Among 11 crystals of four elements, the one with a mean nearest-neighbour distance of 2.7354 Å, within 0.0300 Å, is sought. The mean nearest-neighbour distance is calculated for one candidate at a time with MACE-MPA-0 in MACE 0.3.16. The table below summarizes the mean atomic mass of each candidate, which does not need to be calculated.

```
candidate    structure  mean atomic mass (u)
HfTaMoC3          P3m1                 81.90
InSb2BrO4       P4/mmm                 62.78
CdSiGe2S5           Cm                 49.56
ZrRuPb2O6         P4mm                 70.27
KYHf2S6           Amm2                 67.73
NaLiFe2Bi2        P4mm                 93.26
Lu2CoPtSb2         R3m                141.25
BaTiAl2O6       P2_1/m                 33.52
La2ScInO6       P4/mmm                 53.36
Na2LiN3O6         Imm2                 15.91
Ni2Pd4GeSn2         Pm                 94.79
```

Earlier results for crystals of four elements show that those with a higher mean atomic mass mostly have a larger mean nearest-neighbour distance. This was used to guide the choice of candidates.

A first calculation is performed for BaTiAl2O6 and yields a mean nearest-neighbour distance of 1.8726 Å.

Since the value is too low, the search moves to a higher mean atomic mass. For Ni2Pd4GeSn2, with 94.79 u, 2.4956 Å is obtained.

With the result below the target, Lu2CoPtSb2 is selected next for its higher mean atomic mass of 141.25 u. This yields 2.7180 Å.

As this value lies within the tolerance of the target, the search among the crystals was concluded with this candidate.